Finding a crystal with a wanted ionisation energy among films with (001) faces

This search covers 12 films with (001) faces. The aim is an ionisation energy of 3.99 eV, with a tolerance of 0.10 eV, and the ionisation energy is computed with r2SCAN+D3(BJ) in the unnamed code for one candidate at a time. The table below lists the band gap of each candidate, taken from earlier calculations.

```
candidate,crystal structure,film,band gap (eV)
Sr5TeSe4(001),I4/m,6.3 Å,2.84
LaSbO4(001),Pbcn,7.7 Å,2.84
Ag2SeO4(001),Fddd,15.7 Å,1.06
SiO2(001),rutile,6.7 Å,3.31
ScN(001),rock salt,4.5 Å,0.86
HfO2(001),P2_1/c,7.9 Å,4.71
Na2Be2O3(001),P2_1/c,7.4 Å,3.63
Ca2PN3(001),Cmce,16.8 Å,3.01
Ag2CO3(001),P2_1/m,14.8 Å,1.10
BaTiS4(001),C2/c,8.3 Å,1.59
SnO2(001),rutile,9.7 Å,1.25
CO2(001),P4_12_12,8.5 Å,6.32
```

A useful guide comes from earlier results for films with (001) faces: where the band gap is larger, the ionisation energy is mostly higher as well. For the first candidate, CO2(001), the result is 9.42 eV. The result is above the target, which points to a crystal with a smaller band gap. Next is ScN(001) (0.86 eV), giving 3.44 eV. The last two results define a straight line that reaches the target at a band gap of about 1.36 eV. Among those left, SnO2(001) is closest (1.25 eV), and its result is 6.82 eV. Drawing a straight line through the last two results, we expect the target at a band gap of roughly 0.92 eV. Ag2SeO4(001), with 1.06 eV, is the nearest remaining candidate and gives 6.45 eV. After four runs, we stop here without a suitable crystal. To meet the target of 3.99 eV, the band gap should lie between 0.86 eV and 1.06 eV, as both our results and the search rule indicate. No remaining candidate has band gap in that interval. The closest we came was ScN(001), with 3.44 eV.